For AlAs (zinc blende), the minimum direct gap depends on strain along [001] under uniaxial stress. The aim is a value of 1.483 eV, within 0.010 eV. The calculations are done with PBE in GPAW 26.7.0. The settings at which a calculation may be performed are restricted to 0, +1.5, +3 and +4.5 %.

At +1.5 %, the first run yields 1.675 eV. The value is above the target. The direction is not yet known. A second run at 0 % gives 1.753 eV. A linear estimate puts the target near +5.2 %. The nearest setting available is +4.5 %. There the result is 1.490 eV. The target is 1.483 eV, and this is within the tolerance. We stop here.

The table shows each run in turn. The first row is the first run made.

```
strain (%)  minimum direct gap (eV)
1.5                           1.675
0                             1.753
4.5                           1.490
```